Which of these 12 crystals of space group P-3m1 that contain nitrogen has a bulk modulus of 240 GPa, within 6 GPa? We calculate the bulk modulus one candidate at a time, using SevenNet-0 in SevenNet. Formation energy for each candidate, known from earlier calculations:

```
candidate  formation energy (eV/atom)
ZrWN2                          -0.824
CrW2MoN4                       -0.403
TaMoN2                         -0.678
Hf2NbCN2                       -1.284
VMo2N3                         -0.699
Hf2SeN2                        -1.713
Zr6C5N                         -1.023
Ti2VCN2                        -1.249
HfWN2                          -0.869
WMoN2                          -0.365
Ti2MoN3                        -1.264
Sc2AlN3                        -1.669
```

Earlier results on crystals of space group P-3m1 that contain nitrogen are used here. In that group, the bulk modulus is mostly higher where the formation energy is higher.

We start with Ti2VCN2. Result: 284 GPa. Too high, so we look for a lower formation energy. Sc2AlN3 has -1.669 eV/atom. It gives 241 GPa. The target was 240 GPa. This crystal meets it, so the search stops.